**A survey of crystals of three elements for a target band gap**

There are 14 crystals of three elements to choose from, and the aim is a band gap of 4.91 eV, within 0.30 eV. Each candidate's band gap is computed separately at the HSEsol level in the unnamed code. All structures had been relaxed beforehand at the LDA level.

The following table lists the known mean atomic mass of all candidates.

```
candidate  structure  mean atomic mass (u)
GaAlAs2        P-4m2                  61.6
GaIn3P4        I-43m                  67.3
TiSiO4         P-6m2                  23.3
BaTiO3          Amm2                  46.6
Sc3In2N5        R-3m                  43.5
ZnBe5O6           Cm                  17.2
Sc2SeO2        I-4m2                  40.2
GaIn3Te4       I-42m                 115.6
Be5CdO6           Cm                  21.1
ZrGeO4         I-4m2                  38.0
MgSiO3           R-3                  20.1
GaAlAs2         P3m1                  61.6
InB3Sb4          R3m                  79.3
Al3InSb4         R3m                  85.4
```

Which candidate to try is decided with reference to crystals of three elements, for which earlier work shows that a higher mean atomic mass is mostly accompanied by a smaller band gap.

The first candidate is ZnBe5O6, whose band gap comes out at 6.51 eV.

The value lies above the target, and ZrGeO4, whose mean atomic mass of 38.0 u is higher, is tried next. The result is 4.94 eV.

The target of 4.91 eV is matched to within the tolerance, and the search among the crystals stops here.